At which pressure does the Fermi velocity of HfN (rock salt) come to 10.82 ×10⁵ m/s, within 0.01 ×10⁵ m/s? This was determined from PBE calculations in Quantum ESPRESSO 7.5. Runs can only be performed at the following settings: 0, 1.5, 3 and 4.5 GPa.

Starting at 0 GPa, the result is 10.66 ×10⁵ m/s. A result that is too low at the edge of the range leaves only one direction open. Accordingly, 3 GPa was chosen next, giving 10.77 ×10⁵ m/s. A straight line through the last two runs reaches the target at about 4.4 GPa. The nearest available setting is 4.5 GPa, which gives 10.82 ×10⁵ m/s. The target of 10.82 ×10⁵ m/s is thus met within tolerance, and the search stops here.